We have 12 crystals of three elements and want one with an effective electron mass of 0.23 mₑ, give or take 0.02 mₑ. The effective electron mass is calculated with mBJ, using VASP 6.6.1, for one crystal at a time. Keep in mind that the structures were not relaxed with the same method: the relaxation was done with PBEsol.

The following table gives the minimum direct gap for each candidate, as obtained in earlier calculations.

| candidate | structure | minimum direct gap (eV) |
|---|---|---|
| ScAlN2 | R-3m | 3.5 |
| In3AsP2 | I-4m2 | 1.2 |
| MgSiN2 | Pna2_1 | 5.9 |
| Ge5SnN8 | R-3m | 2.5 |
| Si3GeO8 | C2 | 7.1 |
| Mg3PbSe4 | P-43m | 2.6 |
| Sc2GaN3 | I4/mmm | 1.5 |
| Ca4PdSe6 | R-3c | 0.5 |
| NbBiO4 | Cmmm | 2.0 |
| Cs3AgO | P6_3/mmc | 2.1 |
| Mg2HgO3 | P-3m1 | 2.3 |
| HgPbS2 | P3m1 | 1.8 |

Among crystals of three elements, a larger minimum direct gap has mostly gone with a larger effective electron mass in earlier results. This tells us where to look first.

We begin with In3AsP2, which gives 0.09 mₑ. Since we are below the target, we move to a larger minimum direct gap. The candidate is Ge5SnN8 (2.5 eV), and it gives 0.22 mₑ. So this crystal fits the target within the tolerance, and we stop here.